**Strain along [001] under uniaxial stress required for a given transverse strain of BaS (rock salt)**

Calculations with PET-MAD-S 1.6 in UPET were used to establish at which strain along [001] under uniaxial stress the transverse strain of BaS (rock salt) comes to -0.303 %, with a tolerance of 0.030 %. The runs are restricted to the settings -2, -1, +1 and +2 %.

The search was started at -1 %, where a value of 0.157 % was obtained.

It is known that a crystal that is stretched in one direction usually shrinks across it. Because the current value is too high, +2 % was chosen next, and it yielded -0.298 %. With this result inside the tolerance, the search was concluded after two runs.